Which of the films with (11-20) faces has the ionisation energy we want

Among 13 films with (11-20) faces, I searched for one with an ionisation energy of 5.8 eV, within 0.1 eV. The calculations used PBEsol in the unnamed code, one candidate per run.

Here is the band gap of each candidate, taken from earlier calculations.

\begin{tabular}{lrrr}
\hline
candidate & crystal structure & film & band gap (eV) \\
\hline
Zn4SeS3(11-20) & P3m1 & 5.7 Å & 2.7 \\
Li5NCl2(11-20) & R-3m & 3.6 Å & 1.1 \\
GeSnPb3C3(11-20) & P3m1 & 3.9 Å & 0.7 \\
CdHClO(11-20) & P6\_3mc & 7.3 Å & 3.0 \\
Cd5SeS4(11-20) & R3m & 6.2 Å & 1.7 \\
GeSn(11-20) & P3m1 & 8.6 Å, H-capped & 0.5 \\
ScTlS2(11-20) & P6\_3/mmc & 5.6 Å & 1.2 \\
Y2ScGaN4(11-20) & R3m & 8.2 Å & 0.6 \\
Ga4BSb2As3(11-20) & R3m & 8.0 Å & 0.5 \\
Zn7Al7As2P5S7(11-20) & – & 13 Å, As at the surface & 1.7 \\
BaMg2As2(11-20) & P-3m1 & 6.7 Å & 0.7 \\
SnPb2Se3(11-20) & P-3m1 & 8.5 Å & 0.7 \\
CsNiCl3(11-20) & P6\_3/mmc & 7.1 Å & 1.0 \\
\hline
\end{tabular}

The choice was guided by earlier results for films with (11-20) faces. In those, a larger band gap mostly came with a higher ionisation energy.

I started with GeSn(11-20), which gives 4.5 eV.

The result is below the target. I moved to a crystal with a larger band gap, ScTlS2(11-20) with 1.2 eV. It comes out at 4.5 eV.

The value is too low. Next came Cd5SeS4(11-20), with a larger band gap of 1.7 eV. That gives 5.8 eV.

That settles it, after three runs in total.